**Biaxial strain in its plane required for a target minimum direct gap in TiS2 (single layer)**

The question considered is which biaxial strain in its plane brings the minimum direct gap of TiS2 (single layer) to 0.569 eV, with a tolerance of 0.010 eV. It is answered by GFN1-xTB calculations in tblite 0.8.0. Results exist for the settings 0, +1, +2 and +3 % only. Intermediate settings were not computed.

A first calculation at 0 % gives 0.498 eV.

A value that is too low at the outermost setting leaves only one direction open. This was the outcome of the first run, and the search continued with +2 %, which gave 0.600 eV.

A straight line through the last two runs reaches the target at about +1.4 %. The nearest available setting is +1 %, which gives 0.550 eV.

For this entry no available setting is accepted. The target, 0.569 eV, falls between the results at +1 % and +2 %, two neighbouring settings, and neither is within the tolerance. The closest value, 0.550 eV, comes from +1 %. On a straight line between the two results the target corresponds to about +1.4 %.